The following question is considered: at which pressure is a change in volume per atom of -8.341 % obtained for CeRuPO (P4/nmm), within 0.400 %? It is answered by calculations with LDA in VASP 6.6.1. The settings open to calculation are restricted to 5, 10, 15 and 20 GPa.

At 10 GPa, the first run yields -6.029 %.

Because the value is too high and the direction of the required change is not yet known, a second calculation is performed at 15 GPa. The result is -8.401 %.

With this result the target of -8.341 % is reached within the tolerance, and the search is ended.